For Pb3SeO6 (Cmcm), the pressure is sought at which the lattice parameter a comes to 10.58 Å (within 0.01 Å). Calculations with rVV10 in the unnamed plane-wave code were used for this. Apart from 0, 1.5, 3 and 6 GPa, no settings are accessible to the runs.

The initial run was done at 0 GPa and yields 10.66 Å. The value so far is too high. Since pressure usually shortens the lattice parameters, the next run uses 1.5 GPa, which gives 10.58 Å. That lies within the tolerance, and no further runs were needed.